### Searching crystals that contain tungsten for a given mean nearest-neighbour distance

I look among 12 crystals that contain tungsten for one with a mean nearest-neighbour distance of 2.5770 Å, within 0.0080 Å. Each candidate is calculated separately with MACE-MPA-0+D3(BJ) in MACE. The following table gives the known mean atomic mass of every candidate.

| candidate | structure | mean atomic mass (u) |
|---|---|---|
| W2Te3Se | P3m1 | 138 |
| W2Mo2SeS7 | P3m1 | 72 |
| W3MoSe2S6 | P3m1 | 83 |
| WMoTe2SeS | Pmn2_1 | 108 |
| W3MoTeSe7 | Pm | 111 |
| Al6WO12 | R-3 | 28 |
| WMoTe2S2 | P3m1 | 100 |
| WTeSe | P6_3mc | 130 |
| WMoSe3S | P3m1 | 91 |
| W3MoSe8 | P-6m2 | 107 |
| WSe2 | R3m | 114 |
| W2MoSe2S4 | Cm | 83 |

I choose the candidates using a trend from earlier results: among crystals that contain tungsten, the mean nearest-neighbour distance is mostly larger where the mean atomic mass is higher.

I begin the search with W2MoSe2S4 and obtain 2.4337 Å.

I need a higher value, so I go to a crystal with a higher mean atomic mass. For W3MoSe8, with 107 u, I get 2.5384 Å.

The last two results, joined by a straight line, point to a mean atomic mass of about 116 u. I pick WSe2, the nearest remaining candidate with 114 u, which gives 2.5391 Å.

Since the value is too low, I move to WTeSe, whose mean atomic mass is higher at 130 u. The result is 2.6100 Å.

At this point I have to report that the search found nothing. From the rule I followed and the results collected, the mean atomic mass of the wanted crystal should lie between 114 u and 130 u. No candidate still on my list has a mean atomic mass in that range. For comparison, the closest result was WTeSe's, 2.6100 Å.